**The biaxial strain in the (0001) plane at which Li4PCl (R-3m) reaches a target volume per atom**

We look for the biaxial strain in the (0001) plane at which the volume per atom of Li4PCl (R-3m) reaches 17.476 Å³ within 0.040 Å³, and answer this with PBEsol calculations in Quantum ESPRESSO 7.5. Only the settings -1, 0, +1 and +2 % are open to calculation.

We start at 0 % and obtain 17.781 Å³. The value so far is too high. Since stretching a crystal usually gives it more volume, the next run moves to -1 %, which gives 17.497 Å³. The result meets the target within the tolerance, and the search stops after two runs.